A search of point defects in crystals that contain arsenic for a specified change in volume per atom

The aim is to find which of 15 point defects in crystals that contain arsenic has a change in volume per atom of 0.703 % within 0.100 %. Calculations with LDA in VASP 6.6.1 treat the candidates one after the other. We list the distance to the site's neighbours of all candidates, taken from earlier calculations, in the table below.

| candidate | crystal structure | defect | mean distance to neighbours (Å) |
|---|---|---|---|
| GaIn5As3N3 | P31m | 6.67% Ge | 2.467 |
| AlIn6Sb3As4 | Imm2 | 12.5% Si | 2.557 |
| Al3AsP2 | I-4m2 | Ti-doped, cell of 30 atoms | 2.402 |
| AlGaSbAs | P3m1 | Se-doped, −2% biaxial strain in the (0001) plane, cell of 36 atoms | 2.513 |
| Al3As2P | Imm2 | C-doped, cell of 30 atoms | 1.977 |
| Al2InAsP2 | P3m1 | 12.5% Se | 2.604 |
| Ga5As4P | I-4 | In-doped, cell of 30 atoms | 2.570 |
| AlInSbAs | P3m1 | Te-doped, cell of 36 atoms | 2.793 |
| Ga6As5P | P3m1 | Hg-doped, cell of 36 atoms | 2.532 |
| Ga4AsN3 | P3m1 | Si-doped, cell of 32 atoms | 2.291 |
| In2SbAs | P-4m2 | 6.25% Sn | 2.669 |
| Al2AsP | P3m1 | Se-doped, cell of 32 atoms | 2.519 |
| In3As2N | P3m1 | 25% Ge | 2.609 |
| Al3SbAsP | P3m1 | Si-doped, cell of 24 atoms | 2.411 |
| GaAl3As4 | R3m | Pb-doped, cell of 32 atoms | 2.695 |

Among point defects in crystals that contain arsenic, earlier results indicate that the distance to the site's neighbours and the change in volume per atom mostly rise together, with a larger distance to the site's neighbours pointing to a larger change in volume per atom. This guides the search. The first candidate is In-doped Ga5As4P, whose change in volume per atom comes out at 1.462 %. A smaller distance to the site's neighbours should lower the result, so we calculate GaIn5As3N3 with 6.67% Ge, with 2.467 Å, and find -0.267 %. From a straight line through the two most recent results, the target corresponds to a distance to the site's neighbours of about 2.525 Å. The closest remaining crystal is Se-doped Al2AsP (2.519 Å), with a result of 0.657 %. With this result inside the tolerance, the search identifies this crystal and concludes after three runs.